To find which of 16 crystals of two elements had a Debye temperature of 593.35 K (tolerance 20.00 K), I calculated the Debye temperature candidate by candidate using UPET with PET-OMAD-S.

I started from the mean nearest-neighbour distance values that earlier calculations had produced for the candidates:

| candidate | structure | mean nearest-neighbour distance (Å) |
|---|---|---|
| TiB | rock salt | 2.2448 |
| TiCu | Pnma | 2.5411 |
| Nb3Rh | Pm-3n | 2.6305 |
| LiBi | P4/mmm | 3.1466 |
| ZnTe | rock salt | 2.8302 |
| ZnAg3 | Cu3Au type | 2.8215 |
| KN3 | R-3m | 1.5957 |
| FeS2 | Pnnm | 2.1926 |
| Si5Ge | C2/m | 2.3542 |
| TiS | WC type | 2.4481 |
| SiC | NiAs type | 2.0282 |
| BaNa2 | P6_3/mmc | 3.7650 |
| ZrS2 | P2_1/c | 2.5339 |
| HfSi | Cmcm | 2.5536 |
| HfN | NiAs type | 2.2482 |
| MgTe | wurtzite | 2.7853 |

I relied on a trend seen in earlier results for crystals of two elements: a larger mean nearest-neighbour distance mostly came with a lower Debye temperature.

The search began with Si5Ge, for which I got 496.05 K. Too low, so I moved to a smaller mean nearest-neighbour distance and tried FeS2, whose mean nearest-neighbour distance is 2.1926 Å. The result was 695.18 K. The last two points, on a straight line, pointed to a mean nearest-neighbour distance of about 2.2752 Å. Among the remaining crystals, HfN with 2.2482 Å was closest. It gave 483.91 K. The result was below the target, so the next candidate needed a smaller mean nearest-neighbour distance. I chose TiB (2.2448 Å), which gave 579.62 K. The result was within the tolerance, so the search among the crystals ended here after four runs.